This search goes through 10 crystals that contain nitrogen, one at a time, until one shows a minimum direct gap of 0.85 eV within 0.09 eV. Method: rVV10 in Quantum ESPRESSO. Geometries come from an earlier relaxation with PBE. The mean atomic mass is already known for every candidate and is listed below.

```
candidate  structure  mean atomic mass (u)
Sc7InN8         C2/m                  33.8
GaAl3N4         Pmm2                  25.8
Sc2GaN3         Immm                  33.6
Sc2AlN3         Immm                  26.5
TaNO          P2_1/c                  70.3
Ge2SiN4       P2_1/m                  32.8
Sc2GaInN4       Cmmm                  41.3
YSc2InN4        Cmmm                  43.7
Sc2InN3         Immm                  41.1
Si2GeN4           Cc                  26.4
```

The choice follows earlier results for crystals that contain nitrogen: those with a higher mean atomic mass mostly have a smaller minimum direct gap.

The first candidate is Sc2AlN3. Its minimum direct gap comes out as 1.65 eV. Since the value is too high, Sc2InN3 is tried next for its higher mean atomic mass of 41.1 u. It gives 1.63 eV. That is too high, so the next candidate should have a higher mean atomic mass: YSc2InN4, with 43.7 u, which gives 0.80 eV. This is the crystal sought, and the search ends.